Among 13 crystals of two elements, the aim is one with a minimum optical phonon frequency of 283.7 cm⁻¹, within 10.0 cm⁻¹. Candidates are calculated one after another with rSCAN in GPAW. Previous calculations provide the volume per atom for all candidates, as follows:

```
candidate     structure  volume per atom (Å³)
SiGe           wurtzite                  21.4
SiGe               Pmma                  21.4
SrH2           fluorite                  16.5
SiC            wurtzite                  10.3
Si3C5             P-43m                   9.2
AlAs           wurtzite                  22.9
Si3Ge5            P-43m                  21.7
SiSn               Fmmm                  28.4
GaAs           wurtzite                  22.9
InAs           wurtzite                  28.4
Li2Se      antifluorite                  18.0
Li2Te      antifluorite                  23.2
GeTe                R3m                  27.9
```

The choice of candidates rests on earlier results for crystals of two elements: those with a larger volume per atom mostly have a lower minimum optical phonon frequency.

InAs comes first. The calculation gives 42.7 cm⁻¹. The value is too low, so a smaller volume per atom is needed. SiGe (wurtzite), at 21.4 Å³, gives 77.4 cm⁻¹. That is too low, so the next candidate has a smaller volume per atom: SrH2, at 16.5 Å³. It gives 635.6 cm⁻¹. A straight line through the last two results puts the target at a volume per atom of about 19.6 Å³. Of those left, Li2Se comes nearest (18.0 Å³), and it gives 279.5 cm⁻¹. That meets the target of 283.7 cm⁻¹, and the search stops after four runs.